**A target net spin moment per atom: choosing among films with (001) faces that contain iron**

The task: among 13 films with (001) faces that contain iron, find one with a net spin moment per atom of 2.58 μB, within 0.08 μB. Each candidate takes a PBE calculation in VASP 6.6.1, run one after another.

The table below lists the density of states near the Fermi level of every candidate, taken from earlier calculations.

```
candidate,crystal structure,film,DOS within 0.2 eV of the Fermi level (states/eV per atom)
FeNi2(001),I4/mmm,21.2 Å,0.87
Fe4Ni(001),I4/mmm,21.3 Å,1.04
Fe2TeO6(001),P4_2/mnm,4.5 Å,0.34
FeNiCuO3(001),–,"13 Å, Cu at the surface",0.49
Ga2Fe5B3(001),–,"7 Å, Ga at the surface",0.69
HfFe2Ni2As2(001),–,"8 Å, Fe at the surface",1.02
Fe2Ni3(001),–,"13 Å, Ni at the surface",0.98
Al2Fe5B3(001),–,"7 Å, Al at the surface",0.65
Fe4Co(001),I4/mmm,7.1 Å,1.20
FeReMo(001),–,"13 Å, Re at the surface",1.01
Fe(001),–,"10 Å, Fe at the surface",1.15
Fe3Co2Sb10(001),–,"8 Å, Co at the surface",0.95
MnFe2Co2(001),C2/m,9.1 Å,1.01
```

In earlier results for films with (001) faces that contain iron, the net spin moment per atom mostly rises with the density of states near the Fermi level, so a higher density of states near the Fermi level points to a larger net spin moment per atom. This guides our choice.

1. Candidate one is Fe2Ni3(001), and its net spin moment per atom is 1.49 μB.
2. This lies below the target. A crystal with a higher density of states near the Fermi level comes next, namely Fe4Co(001) (1.20 states/eV per atom), and the result is 2.55 μB.

That matches 2.58 μB closely enough, and we have found our crystal.